For TaC (rock salt), which share of Ta replaced by Zr gives a lattice parameter a of 3.2683 Å? A result within 0.0100 Å counts. We find out with PBEsol in VASP 6.6.1. Pick from 0, 33.3, 66.7 and 100 %. Those are the only settings we can run.

First run: at 0 %, we get 3.1412 Å.

Since the first setting was at the end of the list and gave a value that is too low, the remaining settings all lie on one side. We take 66.7 %. The result is 3.2440 Å.

The value moved toward the target, but not all the way. The next setting is 100 %, further on. There we get 3.3034 Å.

Here the search ends without a match. Between the neighbouring settings 66.7 % and 100 %, the results bracket 3.2683 Å. Neither is close enough. The closer one is 66.7 %, at 3.2440 Å. A straight-line estimate puts the target at roughly 80 %.